Volume per atom of SnSeS (P3m1) as a function of biaxial strain in the (0001) plane

At which biaxial strain in the (0001) plane does the volume per atom of SnSeS (P3m1) come to 22.888 Å³, within a tolerance of 0.020 Å³? This is established through calculations with LDA using CP2K. Results can be obtained at -1.5, -0.75, 0, +0.75 and +1.5 %, and at no other settings.

An initial calculation at 0 % yields 23.030 Å³.

The result so far is too high. The relation that stretching a crystal usually gives it more volume determines the side on which the search continues, and the calculation at -0.75 % yields 22.900 Å³.

The value falls within the accepted tolerance, which brings the search to an end after two runs.